**Finding the strain along [100] under uniaxial stress that gives HfSn3SeS7 (Pm) a desired volume per atom**

For HfSn3SeS7 (Pm), the strain along [100] under uniaxial stress is sought at which its volume per atom comes to 23.045 Å³, within 0.020 Å³, by means of PBE+D3(BJ) calculations performed with VASP 6.6.1. Calculations are available only at -1, 0, +1 and +2 %, so the answer can be given only in terms of these settings.

The search begins at 0 %, where the calculation yields 22.800 Å³. The present value is too low. Given that stretching a crystal usually gives it more volume, the appropriate step is towards +1 %, and the run at that setting returned 22.918 Å³. Drawing a straight line through the two most recent runs places the target at roughly +2.1 %, so the next run is made at the nearest available setting, +2 %, and gives 23.032 Å³. With this value inside the tolerance, the search is complete, having taken three runs in total.